We next determine the share of Si replaced by Ge that gives Zr4Pd3PtSi4 (Pm) a maximum zone-centre vibration frequency of 343 cm⁻¹, within 2 cm⁻¹, through a series of PET-OMat-S calculations in UPET. Runs are available at 25, 50, 75 and 100 % and at no other settings.

Beginning at 25 %, we find 347 cm⁻¹. Because the first run was already at a limit of the range and came out too high, the remaining choices all fall on one side. 75 % was next in line and produced 335 cm⁻¹.

A straight line through the last two runs reaches the target at about 42 %. The nearest available setting is 50 %, which gives 342 cm⁻¹. The result falls within the tolerance, so this setting is the one we keep.

The following table brings together each of these runs in the order they were made.

```
share replaced (%)	max. vibration at Γ (cm⁻¹)
25	347
75	335
50	342
```